We search 14 films with (110) faces for an electron affinity of 1.80 eV, within 0.20 eV. Each candidate needs its own calculation. These use PBE in GPAW 26.7.0.

Earlier calculations give the mean nearest-neighbour distance of every candidate. These values are listed below.

```
candidate,crystal structure,film,mean nearest-neighbour distance (Å)
CsKSnCl6(110),F-43m,7.4 Å,2.681
NaBr(110),rock salt,4.3 Å,2.806
CdPdO2(110),Pmna,3.5 Å,2.017
CsI(110),–,"11 Å, Cs at the surface",3.803
AlCuS2(110),I-42d,9.4 Å,2.251
BN(110),zinc blende,3.8 Å,1.488
TiSnS4(110),Imma,10.2 Å,2.396
ZrCoBi(110),half-Heusler,4.4 Å,2.444
Ge2N2O(110),Imm2,8.8 Å,1.797
K2IBr(110),P4/mmm,14.8 Å,3.509
CdSe(110),zinc blende,13.1 Å,2.635
CdTe(110),zinc blende,11.7 Å,2.815
GaCuSe2(110),I-42d,6.0 Å,2.399
GeSnO4(110),I4_1md,7.0 Å,1.912
```

Earlier data on films with (110) faces help here. In these, the electron affinity is mostly smaller where the mean nearest-neighbour distance is larger. This tells us which candidate to try.

Ge2N2O(110) is calculated first. Its electron affinity is 5.12 eV. We are above the target. Next is K2IBr(110), with a larger mean nearest-neighbour distance of 3.509 Å. Its result is 1.96 eV. The value agrees with 1.80 eV within the tolerance. So this crystal is the one we wanted.